Among 11 films that contain indium, which one reaches an electron affinity of 4.535 eV within 0.030 eV? PBEsol calculations in Quantum ESPRESSO test one candidate at a time. Each candidate's band gap, as found in earlier calculations, appears in the table below.

```
candidate          crystal structure                     film  band gap (eV)
In2TeC(11-20)                    R3m                    7.9 Å            0.7
GaIn3N4(10-10)                     –  12 Å, Ga at the surface            0.3
Al2In2AsN3(010)                   Cm                    5.3 Å            0.5
Ga4InSb4P(010)                    Cm                    4.3 Å            1.1
InAs(110)                zinc blende                    6.5 Å            0.4
Al3GaInAs5(100)                 Imm2                    4.1 Å            1.5
AlIn4Sb5(11-20)                  R3m                    4.6 Å            1.1
Ga2InBiSb2(11-20)               P3m1                    8.9 Å            0.4
YScIn2N4(11-20)                    –    7 Å, Y at the surface            1.2
TaInO4(010)                     P2/c                   17.4 Å            3.2
InAgS2(110)                    I-42d                    6.2 Å            1.5
```

Among films that contain indium, a larger band gap has mostly gone with a smaller electron affinity in earlier results, and the search uses this as a guide. Starting with InAgS2(110), the result is 4.347 eV. The result is too low. A crystal with a smaller band gap follows, YScIn2N4(11-20) at 1.2 eV, and gives 3.008 eV. The rule of thumb fails for YScIn2N4(11-20), whose result moved away from the target. The band gap does not settle the matter alone. To raise the result, a crystal with a smaller band gap is taken: InAs(110) (0.4 eV). Its result is 4.550 eV. At 4.550 eV, InAs(110) reaches the target of 4.535 eV, after three runs.